# Selection by Grüneisen parameter from crystals with the half-Heusler structure that contain antimony

Candidates are taken from 12 crystals with the half-Heusler structure that contain antimony and calculated one by one with VASP at the PBEsol level, until one has a Grüneisen parameter within 0.009 of 1.627.

The table lists the Debye temperature of every candidate, taken from earlier calculations.

| candidate | elastic Debye temperature (K) |
|---|---|
| LuPtSb | 250.86 |
| ScPtSb | 299.92 |
| TiRhSb | 344.92 |
| NbCoSb | 354.71 |
| ScPdSb | 320.97 |
| YPtSb | 272.93 |
| VFeSb | 376.29 |
| ScNiSb | 409.15 |
| TiCoSb | 425.09 |
| LuPdSb | 263.57 |
| MgCuSb | 321.16 |
| NbFeSb | 406.72 |

Trend used for selection, valid for crystals with the half-Heusler structure that contain antimony: a higher Debye temperature usually goes with a smaller Grüneisen parameter, according to earlier results.

First calculated: LuPdSb, with a Grüneisen parameter of 1.739.

Too high. Next candidate with a higher Debye temperature: MgCuSb (321.16 K), result 1.752.

For MgCuSb, the deviation from the target increased despite the trend in Debye temperature. The rule of thumb does not hold in every case. Since the value is above the target, NbFeSb is chosen for its higher Debye temperature (406.72 K). Result: 1.620.

The crystal sought has been found, after three runs.